# Search for a target mean nearest-neighbour distance among crystals of space group P-43m

The aim is a crystal among 11 crystals of space group P-43m whose mean nearest-neighbour distance is 2.393 Å, within 0.020 Å. The mean nearest-neighbour distance is obtained with optB88-vdW in CP2K for one candidate after another. The candidates and their known mean atomic masses are:

| candidate | mean atomic mass (u) |
|---|---|
| Na2Cd3Te4 | 99.29 |
| GaIn3As4 | 89.23 |
| Cd4TeSe3 | 101.77 |
| In4As3P | 89.38 |
| Ga4Sb3P | 84.39 |
| Al4As3P | 45.46 |
| Na2Cd3Se4 | 77.68 |
| Mg4ZrN4 | 27.16 |
| Li3NbS4 | 30.25 |
| Ga4As3P | 66.83 |
| Al3GaP4 | 34.32 |

Among crystals of space group P-43m, a higher mean atomic mass has mostly gone with a larger mean nearest-neighbour distance in earlier results. The search uses this to pick the next candidate.

For Na2Cd3Te4, the first candidate, the mean nearest-neighbour distance comes out as 2.955 Å. The result exceeds the target. Mg4ZrN4, whose mean atomic mass is lower at 27.16 u, follows and gives 2.133 Å. A straight line through the last two points suggests a mean atomic mass of about 49.97 u, so Al4As3P, with 45.46 u, is next. It gives 2.434 Å. By a straight line through the two latest results, the target lies near a mean atomic mass of 42.97 u. The nearest remaining candidate is Al3GaP4, with 34.32 u, which gives 2.382 Å. This crystal meets the target of 2.393 Å, so the search stops here.